Searching sheets that contain hafnium for a given ionisation energy

The goal is to find, among 12 sheets that contain hafnium, a crystal whose ionisation energy is 5.693 eV to within 0.040 eV. The ionisation energy was computed with PBE+D3(BJ) in VASP, candidate by candidate. The table below lists the mean nearest-neighbour distance of each candidate, as known from earlier calculations.

<table>
<tr><th>candidate</th><th>form</th><th>mean nearest-neighbour distance (Å)</th></tr>
<tr><td>Hf4TiS10</td><td>single layer</td><td>2.50</td></tr>
<tr><td>ZrHf3Se4S4</td><td>single layer</td><td>2.59</td></tr>
<tr><td>Hf2TiS6</td><td>single layer</td><td>2.48</td></tr>
<tr><td>Zr2Hf2Se3S5</td><td>single layer</td><td>2.58</td></tr>
<tr><td>HfSnS4</td><td>3 layers</td><td>2.55</td></tr>
<tr><td>ZrHf4S10</td><td>2 layers</td><td>2.54</td></tr>
<tr><td>ZrHf3Se7S</td><td>2 layers</td><td>2.63</td></tr>
<tr><td>Hf3TiS8</td><td>2 layers</td><td>2.48</td></tr>
<tr><td>ZrHfSe2S2</td><td>single layer</td><td>2.59</td></tr>
<tr><td>HfS2</td><td>turned 180°, S over S</td><td>2.54</td></tr>
<tr><td>Hf4TiSe10</td><td>2 layers</td><td>2.63</td></tr>
<tr><td>HfCdCl6</td><td>single layer</td><td>2.49</td></tr>
</table>

Among sheets that contain hafnium, the earlier data show mean nearest-neighbour distance and ionisation energy mostly moving in opposite directions: a larger mean nearest-neighbour distance usually means a lower ionisation energy. The choice of candidates follows that.

1. The first calculation is for Hf3TiS8. It gives 6.163 eV.
2. Too high. Moving to a larger mean nearest-neighbour distance, the next candidate is Hf4TiS10 (2.50 Å), which gives 6.198 eV.
3. Hf4TiS10 went in the opposite direction to what the mean nearest-neighbour distance suggested, so the mean nearest-neighbour distance is only a rough guide. Since the result is above the target, I picked a crystal with a larger mean nearest-neighbour distance, ZrHf4S10 with 2.54 Å, and got 6.317 eV.
4. ZrHf4S10 went in the opposite direction to what the mean nearest-neighbour distance suggested, so the mean nearest-neighbour distance is only a rough guide. Since the result is above the target, I picked a crystal with a larger mean nearest-neighbour distance, ZrHf3Se4S4 with 2.59 Å, and got 5.719 eV.

This crystal fits 5.693 eV, which means the search is over after four runs.